Question: what biaxial strain in the (0001) plane gives Zn2GaCuSe4 (R3m) a volume per atom of 23.33 Å³, within 0.05 Å³? Runs at several settings with r2SCAN in VASP answer it. Possible runs are restricted to the settings -1, 0, +1 and +2 %.

The first run, at 0 %, gives 22.70 Å³. Current value: too low. Because stretching a crystal usually gives it more volume, the search moves toward +1 %. Result: 23.01 Å³.

The linear estimate from the last two runs is about +2.0 %. The nearest setting that can be used is +2 %. It gives 23.33 Å³. That is close enough to the target 23.33 Å³, and the search ends after three runs.